For NaF (rock salt), we look for the share of F replaced by Br that brings the volume per atom to 18.0 Å³, within 0.7 Å³. Each setting is calculated with PBE, using Quantum ESPRESSO. Possible runs are restricted to the settings 0, 25, 50, 75 and 100 %.

Starting at 50 %, the value comes out as 21.6 Å³. The value is above the target. With a single point the direction is not yet known, so we try 100 % next and get 27.5 Å³.

A straight line through the last two runs reaches the target at about 19 %. The nearest available setting is 25 %, which gives 17.8 Å³. The result falls within the tolerance. No further runs are needed.